Finding the share of Si replaced by Ge that gives Si (diamond) a chosen density

For Si (diamond), the question is at which share of Si replaced by Ge the density reaches 4.1 g/cm³, within 0.1 g/cm³. Calculations with SevenNet-l3i5 in SevenNet 0.13.0 answer it one run at a time. Only the following settings can be computed: 0, 25, 62.5, 75 and 100 %.

A first calculation at 25 % yields 3.1 g/cm³.

The value is below the target, but from one run we cannot yet tell which way the setting should change. A second run at 62.5 % gives 4.2 g/cm³.

With this, the target of 4.1 g/cm³ is met within the tolerance, and no further runs are needed.